Density of FeNi3 (R-3m) as a function of biaxial strain in the (0001) plane

At which biaxial strain in the (0001) plane does the density of FeNi3 (R-3m) reach 8.382 g/cm³, within 0.040 g/cm³? PET-OMat-S calculations in UPET are used to find out. Only -1.5, 0, +1.5 and +3 % can be used as settings for the runs.

The search begins at 0 %, with a result of 8.771 g/cm³.

The search moves to +3 %, because the value is too high and stretching a crystal usually lowers its density. The result there is 8.401 g/cm³.

This meets the target within the tolerance, which ends the search.